The task is to identify, among 15 crystals of space group P312, a crystal whose elastic constant C44 equals 214.4 GPa within 7.0 GPa. Calculations are performed with PET-OMat-S in UPET for one candidate at a time.

Values of the formation energy from earlier calculations are available for all candidates and are listed below.

```
candidate   formation energy (eV/atom)
Al10NiW                          -0.11
TiTaAl10                         -0.18
Li2FeP2Te6                       -0.21
TiAl10W                          -0.18
TaCrAl10                         -0.13
VMoN2                            -0.80
ZrMoN2                           -0.92
HfMoN2                           -0.96
TaAl10W                          -0.16
TaNbAl10                         -0.20
TaAl10Re                         -0.19
Al10WMo                          -0.19
TaAl10Fe                         -0.13
NbAl10Mo                         -0.23
TiMoN2                           -1.01
```

In earlier results for crystals of space group P312, those with a higher formation energy have mostly shown a lower elastic constant C44, and the selection of candidates relies on this. For TiTaAl10, with which the search opens, the result is 78.9 GPa. Since the result lies below the target, we turn to a crystal with a lower formation energy, namely ZrMoN2 at -0.92 eV/atom. It gives 164.6 GPa. Because the last result is too low, we move to TiMoN2, whose formation energy of -1.01 eV/atom is lower. The calculation yields 212.7 GPa. The crystal therefore matches the target within the tolerance and is the one the search was looking for.